The target is a lattice parameter a of 7.23 Å for Y4Ti3SnO14 (R-3m), with a tolerance of 0.01 Å. We vary the share of Ti replaced by Hf and compute each setting with TPSS in VASP. We restrict the calculations to the settings 0, 33.3, 66.7 and 100 %, since the setup admits no others.

At 33.3 %, the first calculation yields 7.29 Å. Too high. A single run gives no direction, so we add a run at 100 %, which yields 7.41 Å. We turn back and try 0 % instead. The result is 7.23 Å. With this result inside the tolerance around the target of 7.23 Å, the search concludes after three runs.

All runs from this protocol appear below, in the order we carry them out.

| share replaced (%) | a (Å) |
|---|---|
| 33.3 | 7.29 |
| 100 | 7.41 |
| 0 | 7.23 |